Among 10 crystals that contain hydrogen, we look for one whose electron–phonon coupling constant equals 0.390 within 0.009. The unnamed code calculates the electron–phonon coupling constant at the PBEsol level for one candidate at a time. The following table gives the Drude plasma energy of the candidates, taken from earlier calculations.

| candidate | structure | Drude plasma energy (eV) |
|---|---|---|
| VH2 | fluorite | 5.18 |
| HfH2 | I4/mmm | 4.05 |
| ScH2 | fluorite | 4.79 |
| LuH2 | fluorite | 5.13 |
| NbH2 | fluorite | 6.04 |
| Li2PdH2 | I4/mmm | 3.39 |
| LaH2 | fluorite | 3.93 |
| ZrH | P4_2/mmc | 4.13 |
| TiH2 | I4/mmm | 3.18 |
| Na2PdH2 | I4/mmm | 2.51 |

Earlier results for crystals that contain hydrogen show that a higher Drude plasma energy mostly goes with a larger electron–phonon coupling constant. This guides the choice of the next candidate.

We start with LuH2, which gives 0.271. That is too low, so the next candidate has a higher Drude plasma energy: NbH2, at 6.04 eV. It gives 0.394. That result matches the target within the tolerance, and this crystal is the one the search looks for.